Locating the biaxial strain in the (10-10) plane that gives TaVBe2C2 (P-6m2) a chosen density

For TaVBe2C2 (P-6m2), the question is which biaxial strain in the (10-10) plane gives a density of 8.924 g/cm³, to within 0.010 g/cm³. It is answered with PBEsol calculations in VASP 6.6.1. The choice of setting is confined to -0.75, 0, +0.75 and +1.5 %.

First run: 9.009 g/cm³ at -0.75 %. +0.75 % is chosen next because the value is too high and stretching a crystal usually lowers its density. It gives 8.827 g/cm³.

A linear estimate from the last two runs puts the target near -0.05 %. The closest setting available, 0 %, gives 8.918 g/cm³. That meets the target of 8.924 g/cm³ within the tolerance, and the search stops after three runs.